So, for LaCuO2 (R-3m): which biaxial strain in the (0001) plane brings its minimum direct gap to 2.42 eV, to within 0.01 eV? We'll work it out with PBE, using the unnamed plane-wave code. The runs are limited to -1.5, -0.75, 0, +0.75 and +1.5 %, with nothing in between.

We start at 0 % and get 2.51 eV.

The value is above the target, but one run doesn't tell us which way to move. At +1.5 % we get 2.42 eV.

So we're within the tolerance, and that ends the search.